We have 8 crystals of space group Imm2 that contain platinum and want one whose density of states near the Fermi level is 0.94 states/eV per atom, give or take 0.03 states/eV per atom. The density of states near the Fermi level is calculated with VASP at the r2SCAN level, one crystal at a time. Before these calculations, the crystal structures were relaxed with a different method, PBEsol. The table below lists the mean atomic mass of each candidate, which is already known.

| candidate | mean atomic mass (u) |
|---|---|
| CoNiPt | 104.2 |
| NiPtMo | 116.6 |
| AlCuPt | 95.2 |
| VNiPt | 101.6 |
| FeCoPt | 103.3 |
| NiPtRuSi6 | 58.2 |
| CoNi2Pt2 | 113.3 |
| PtRu3 | 124.6 |

A helpful pattern from earlier results on crystals of space group Imm2 that contain platinum is that a higher mean atomic mass usually comes with a higher density of states near the Fermi level. We follow it when choosing. First, VNiPt: the calculation gives 0.75 states/eV per atom. Since the value is too low, we look for a higher mean atomic mass. CoNi2Pt2 has 113.3 u, and its result is 0.93 states/eV per atom. That falls within the tolerance, so the search among the crystals is complete.